A search over shear strain between [110] and [001] for a chosen band gap of SiC (zinc blende)

Calculations with r2SCAN in VASP 6.6.1 were used to determine at which shear strain between [110] and [001] the band gap of SiC (zinc blende) came to 1.641 eV, within 0.006 eV. Runs were possible at 0, +0.75, +1.5 and +2.25 % and at no intermediate or further settings.

At 0 %, the first run gave 1.724 eV. At the outermost setting the value was too high. This left the settings on one side only, and of these +0.75 % was taken next. It gave 1.686 eV. A linear estimate from the last two runs put the target at about +1.64 %, so the next run was made at the nearest available setting, +1.5 %. It gave 1.644 eV. The result lay within the tolerance of the target, so the search for 1.641 eV was complete after three runs.